The aim is to find the share of Ta replaced by V that brings the Debye temperature of TaB2 (P6/mmm) to 1153.2 K with a tolerance of 30.0 K. Calculations are carried out at the PBEsol level in VASP. No settings other than 0, 33.3, 66.7 and 100 % were included in the calculations.

The search begins at 33.3 %, where the value is 748.2 K. This falls short of the target, and a single run does not indicate the direction of change, so a second run is performed at 66.7 %, giving 887.8 K.

Although the last step approached the target, it fell short, so a run further on, at 100 %, is made. This yields 1161.4 K. As this matches 1153.2 K within the tolerance, the procedure is complete after three runs.

A chronological summary of all runs discussed above is provided in the table that follows.

\begin{tabular}{lr}
\hline
share replaced (\%) & elastic Debye temperature (K) \\
\hline
33.3 & 748.2 \\
66.7 & 887.8 \\
100 & 1161.4 \\
\hline
\end{tabular}